We want to find the share of Hg replaced by Cd at which MgHg2Te3 (I-4m2) has a lattice parameter a of 4.5905 Å, to within 0.0010 Å, using PET-MAD-S 1.6+D3(BJ) in UPET 0.3.1. The calculations can only be carried out at 0, 25, 50, 75 and 100 %, so the answer has to come from among these settings.

The search begins at 25 %, where the value is 4.5991 Å.

Because the result is too high and the trend is not yet known, a second calculation follows at 50 %, with 4.5900 Å.

With that, the result sits within the tolerance of the target, and the search closes after two runs.

By interpolation between the runs, exactly 4.5905 Å corresponds to about 48.6 %.